Using SevenNet 0.13.0 with SevenNet-l3i5, I searched for the pressure at which the mean nearest-neighbour distance of LiZnB2 (P-6m2) comes to 1.865 Å, within 0.002 Å. Calculations were possible at 0, 2, 4 and 6 GPa, and at no other settings.

The first calculation, at 0 GPa, gives 1.906 Å. Pressure usually brings the atoms closer together. Given that the value is too high, 2 GPa is the sensible next setting, and it gives 1.889 Å. A straight line through the last two runs reaches the target at about 4.8 GPa. The nearest available setting is 4 GPa, which gives 1.875 Å. Drawing a straight line through the last two results puts the target near 5.4 GPa. I ran the nearest setting, 6 GPa, and got 1.864 Å. That meets the target of 1.865 Å within the tolerance. The search is finished.

A summary of each run follows, listed in the order it was done.

| pressure (GPa) | mean nearest-neighbour distance (Å) |
|---|---|
| 0 | 1.906 |
| 2 | 1.889 |
| 4 | 1.875 |
| 6 | 1.864 |